The aim is to find the biaxial strain in the (001) plane at which NiF2 (P4_2/mnm) has an in-plane stress of 1.25 GPa, within 0.30 GPa. Method: r2SCAN in GPAW. The available settings are -1.6, -0.8, +0.8 and +1.6 %, and no others can be run.

At −1.6 % the result is −2.87 GPa.

The value so far is too low. Since more stretching needs more tensile stress, the next setting is −0.8 %. It gives −1.41 GPa.

A straight line through the two latest runs points to about +0.66 %. The run at +0.8 %, closest to it, gives 1.28 GPa.

That result is close enough to 1.25 GPa. The search stops after three runs.

Below are the runs in sequence, as described above.

| strain (%) | in-plane stress (GPa) |
|---|---|
| −1.6 | −2.87 |
| −0.8 | −1.41 |
| 0.8 | 1.28 |